## Volume per atom of Li2TaNbO6 (R3) as a function of biaxial strain in the (11-20) plane

The question addressed here is at which biaxial strain in the (11-20) plane the volume per atom of Li2TaNbO6 (R3) comes to 10.71 Å³ within 0.02 Å³. Calculations with PET-OMAD-S in UPET 0.3.1 provide the answer. Runs can be carried out at 0, +0.75, +1.5 and +2.25 %, and at no other setting.

The opening run is made at +0.75 % and gives 10.61 Å³.

The value obtained so far is too low. Since stretching a crystal usually gives it more volume, the next run uses +2.25 %, which gives 10.83 Å³.

A linear estimate from the last two results places the target near +1.43 %. The closest setting available, +1.5 %, yields 10.72 Å³.

This value lies within the tolerance of the target, so the search stops here.